For CeO2 (fluorite), the aim is a strain normal to the plane of 0.420 %, within 0.090 %. The biaxial strain in the (001) plane is varied, and each setting is calculated with PBEsol in CP2K. The accessible settings are limited to -1.5, -0.75, +0.75 and +1.5 %.

At +0.75 %, the first calculation gives -0.462 %. So far the value is too low. The relevant fact is that a crystal that is stretched in a plane usually gets thinner across it. Accordingly, -1.5 % is tried next. Its result is 0.977 %. A straight line through the last two runs reaches the target at about -0.63 %. The nearest available setting is -0.75 %, which gives 0.479 %. This result is within the tolerance. No further run is needed.